**Screening crystals that contain potassium for a chosen value of formation energy**

The task is to find which of 14 crystals that contain potassium has a formation energy of -1.51 eV/atom, within 0.10 eV/atom. The formation energy is calculated for one candidate at a time, with WC in Quantum ESPRESSO. The following list gives the known mean atomic mass for all candidates.

```
candidate,structure,mean atomic mass (u)
K2TaNbO6,Fm-3m,44.80
CsK2Bi,Heusler,105.02
KAgBr2,P4/mmm,76.69
K2GaAgF6,Fm-3m,36.98
KGaIn2,F-43m,84.62
KGaHg2,F-43m,127.50
K2GePbO4,C2,52.75
KBr,rock salt,59.50
KLiZnS2,I-4m2,35.11
CsK2Sb,Heusler,83.22
CsK2P,Heusler,60.52
Cs2KAgF6,Fm-3m,52.68
K2BaGeO4,I-4,44.02
KNb4O5F,P4/mmm,46.34
```

Within crystals that contain potassium, those with a higher mean atomic mass have in earlier results mostly shown a higher formation energy, so the mean atomic mass serves as a guide when choosing among the candidates. The search starts with KNb4O5F, for which the result is -2.40 eV/atom. That is too low, so the next candidate should have a higher mean atomic mass: KAgBr2, with 76.69 u, which gives -1.00 eV/atom. The linear estimate from the last two results is a mean atomic mass of roughly 65.63 u. Among those left, CsK2P, at 60.52 u, is nearest, and its calculation gives -0.20 eV/atom. The result for CsK2P does not follow the expected trend and lies further from the target. So the mean atomic mass is not all that counts, and the search goes on. Since the result is above the target, we turn to a crystal with a lower mean atomic mass, namely Cs2KAgF6 (52.68 u). It gives -2.13 eV/atom. A linear estimate based on the last two results gives a mean atomic mass of about 55.20 u, and K2GePbO4, with 52.75 u, is closest among the remaining candidates. Its result is -1.58 eV/atom. We have therefore found the crystal in question and can stop here.